Among 11 crystals that contain lithium, I look for a maximum zone-centre phonon frequency without LO shift of 738 cm⁻¹ within 40 cm⁻¹. Each candidate is calculated in turn with PBEsol in Quantum ESPRESSO. I start from the volume per atom values of the candidates, known from earlier calculations and collected in the following table.

| candidate | structure | volume per atom (Å³) |
|---|---|---|
| Li2SnN2 | P-3m1 | 10.00 |
| Li3AlH6 | R-3 | 8.55 |
| Li2O | rutile | 9.36 |
| CaLi2PbO4 | I-42m | 12.24 |
| LiNO3 | R-3c | 9.44 |
| LiBr | rock salt | 19.80 |
| LiRh2As | Heusler | 12.56 |
| LiNbF6 | R-3 | 15.05 |
| LiNbO3 | P4mm | 12.43 |
| LiSbF6 | Fm-3m | 15.26 |
| LiGa | Fd-3m | 14.51 |

Among crystals that contain lithium, a larger volume per atom has mostly gone with a lower maximum zone-centre phonon frequency without LO shift in earlier results, and I rely on this to choose among the candidates.

I begin with Li3AlH6 and find a maximum zone-centre phonon frequency without LO shift of 1606 cm⁻¹.

The result exceeds the target. I therefore choose LiSbF6, whose volume per atom is larger at 15.26 Å³, and obtain 634 cm⁻¹.

A linear estimate from the last two points gives a volume per atom of about 14.54 Å³. I therefore calculate LiGa, with 14.51 Å³ the closest remaining, and get 368 cm⁻¹.

LiGa does not follow the rule of thumb, indicating that factors other than the volume per atom also count. Since the value is too low, the next candidate should have a smaller volume per atom. I take LiNbO3 (12.43 Å³), which yields 749 cm⁻¹.

This crystal is the one sought, as its value is close enough to 738 cm⁻¹ to meet the tolerance.